The task is to find, among 11 zirconium vacancies in crystals that contain oxygen, a crystal whose defect formation energy lies within 0.500 eV of 2.934 eV. Candidates are calculated one after the other with PET-OMat-S in UPET. The following table lists the maximum shift of a host atom of each candidate, taken from earlier calculations.

| candidate | crystal structure | defect | max. shift of a host atom (Å) |
|---|---|---|---|
| Zr6P2O | C2/m | Zr vacancy (15-fold site), cell of 26 atoms | 0.086 |
| Ba2ZrO4 | I4/mmm | Zr vacancy, cell of 34 atoms | 0.328 |
| ZrRuO4 | Cmmm | Zr vacancy, cell of 23 atoms | 0.271 |
| ZrHf2TiO8 | P-42m | Zr vacancy, cell of 47 atoms | 0.367 |
| ZrTiO4 | Pnc2 | Zr vacancy, cell of 23 atoms | 0.369 |
| Y2Zr2O7 | Fd-3m | Zr vacancy, cell of 43 atoms | 0.252 |
| Ba2ZrTiO6 | Fm-3m | Zr vacancy, cell of 39 atoms | 0.137 |
| Zr3GeO8 | I-42m | Zr vacancy (4-fold site), cell of 23 atoms | 0.304 |
| ZrSeO | P4/nmm | Zr vacancy, cell of 23 atoms | 0.240 |
| ZrO2 | P2_1/c | Zr vacancy, cell of 23 atoms | 0.496 |
| Zr4O | R-3 | Zr vacancy (14-fold site), cell of 29 atoms | 0.164 |

In earlier results for zirconium vacancies in crystals that contain oxygen, a higher defect formation energy is mostly found together with a larger maximum shift of a host atom. This helps in picking the next candidate. Starting with the Zr vacancy in Zr3GeO8, the calculation gives 16.079 eV. The result is too high. Turning to a smaller maximum shift of a host atom, the next candidate is the Zr vacancy in Zr6P2O (0.086 Å), which gives 2.759 eV. With this, the search has found the crystal it was looking for after two runs.